### Which of the crystals of space group P3m1 has the wanted effective electron mass

Which of the 11 crystals of space group P3m1 has an effective electron mass of 1.285 mₑ, within 0.030 mₑ? We calculate the effective electron mass of one candidate after another with PBE in CP2K. For reference, the table lists the minimum direct gap of each candidate, taken from earlier calculations.

```
candidate   minimum direct gap (eV)
CaZnCdS3                        1.5
ZnGeO2                          0.7
AlGa2N3                         2.1
La2YScO6                        3.5
Ga4As3P                         0.3
CaZn2O3                         1.1
Al2InAs3                        0.6
Zn5SnSe3S3                      1.0
ZnPb2S3                         1.5
YScGaN3                         1.8
CsAu3PCl                        0.7
```

Within crystals of space group P3m1, those with a larger minimum direct gap have in earlier results mostly shown a larger effective electron mass, so the minimum direct gap serves as a guide when choosing among the candidates.

Beginning with Zn5SnSe3S3, we find an effective electron mass of 0.818 mₑ. That is too low, so the next candidate should have a larger minimum direct gap: YScGaN3, with 1.8 eV, which gives 0.373 mₑ. The result for YScGaN3 does not follow the expected trend and lies further from the target. So the minimum direct gap is not all that counts, and the search goes on. Since the result is below the target, we turn to a crystal with a larger minimum direct gap, namely La2YScO6 (3.5 eV). It gives 1.287 mₑ. This is the crystal we were looking for, so the search ends here after three runs.